Target: a lattice parameter a of 5.8517 Å for H2C7S6 (P-1), within 0.0300 Å. Setting to vary: pressure. Each value is calculated with HSE06+D3 in VASP. The available settings are 0, 2, 4 and 6 GPa. No other values can be run.

The search begins at 6 GPa, where the value is 5.7777 Å. So far the value is too low. Physics helps here: pressure usually shortens the lattice parameters. The next run therefore uses 2 GPa and gives 6.0090 Å.

From the last two runs, a linear estimate gives about 4.7 GPa. The closest setting we can use is 4 GPa. This gives 5.8691 Å. That is close enough to 5.8517 Å. We stop here.